The task is to find, among 9 films with (11-20) faces, one whose maximum atomic spin moment is 1.94 μB to within 0.09 μB. Each candidate is calculated in turn with PBE in VASP 6.6.1. We start from known values. The mean nearest-neighbour distance of each candidate has been calculated before, and the table shows the results.

| candidate | crystal structure | film | mean nearest-neighbour distance (Å) |
|---|---|---|---|
| V3Cr2B10(11-20) | – | 8 Å, Cr at the surface | 1.8958 |
| DyGa2(11-20) | P6/mmm | 4.3 Å | 2.7447 |
| CrSb(11-20) | NiAs type | 4.0 Å | 2.7033 |
| MnFeSe2(11-20) | P-3m1 | 7.6 Å | 2.4717 |
| FeNiPt(11-20) | P3m1 | 4.0 Å | 2.4433 |
| AlCoCu(11-20) | P3m1 | 5.3 Å | 2.4048 |
| CoCu(11-20) | WC type | 3.7 Å | 2.3476 |
| MgNiO2(11-20) | R-3m | 7.5 Å | 2.0316 |
| Co2Pd(11-20) | CdI2 type | 6.6 Å | 2.4207 |

For films with (11-20) faces, earlier results suggest that the maximum atomic spin moment tends to be larger when the mean nearest-neighbour distance is larger. We let this guide the search.

We start with AlCoCu(11-20). The calculation gives 1.48 μB. Too low. We therefore choose FeNiPt(11-20), whose mean nearest-neighbour distance is larger (2.4433 Å), and find 3.00 μB. The result is above the target. The next candidate should have a smaller mean nearest-neighbour distance, so we take Co2Pd(11-20) (2.4207 Å) and obtain 1.95 μB. Since this crystal meets the target, the search is finished after three runs.